The question is which of 9 crystals that contain gallium comes within 0.0200 Å of a mean nearest-neighbour distance of 2.5959 Å. Calculations with PET-OMAD-S in UPET check one candidate at a time.

Already known for each candidate is the mean atomic mass, listed here:

```
candidate,structure,mean atomic mass (u)
Ga2In3As5,Cm,85.9
Sc3GaIn2N6,C2/m,43.2
Al3Ga5Au4,P-43m,101.5
Ga3InAsN3,Cm,55.1
YAl3Ga2N6,Pmm2,32.8
Al2Ga3InP6,P1,47.0
AlGa3P4,I-42m,45.0
Sc3Al2GaN6,R3,28.5
Al2GaInN4,Amm2,36.8
```

The choice follows a trend seen in earlier results for crystals that contain gallium. Those with a higher mean atomic mass mostly have a larger mean nearest-neighbour distance.

We start with Ga2In3As5. Its mean nearest-neighbour distance comes out as 2.5268 Å.

Since the value is too low, we choose Al3Ga5Au4, whose mean atomic mass is higher at 101.5 u. Its result is 2.6076 Å.

This crystal meets the target of 2.5959 Å. The search ends after two runs.